**Searching crystals that contain silicon for a chosen density**

This part looks for a crystal among 11 crystals that contain silicon whose density is 9.69 g/cm³, with a tolerance of 0.30 g/cm³. Candidates are calculated one after the other with BLYP+D4, using VASP 6.6.1. The table below lists the known mean atomic mass for each of the candidates.

| candidate | structure | mean atomic mass (u) |
|---|---|---|
| TaSi2 | P6_422 | 79.04 |
| TiSi2 | Fddd | 34.68 |
| WSi2 | I4/mmm | 80.00 |
| SiC | P6_3mc | 20.05 |
| SiC | wurtzite | 20.05 |
| HfSi2 | Cmcm | 78.22 |
| SiO2 | P4_12_12 | 20.03 |
| MgSi | P4/mmm | 26.20 |
| MoSi2 | P6_222 | 50.71 |
| SrAuSi3 | I4mm | 73.77 |
| NiSi2 | fluorite | 38.29 |

Among crystals that contain silicon, a higher mean atomic mass has mostly been found together with a higher density in earlier results, so this helped decide which candidate to try next.

Starting with TiSi2, the density comes out as 4.10 g/cm³. This is too low, so the next candidate has a higher mean atomic mass: WSi2, with 80.00 u. It gives 9.83 g/cm³. Since this lies within the tolerance, this crystal is the one being searched for.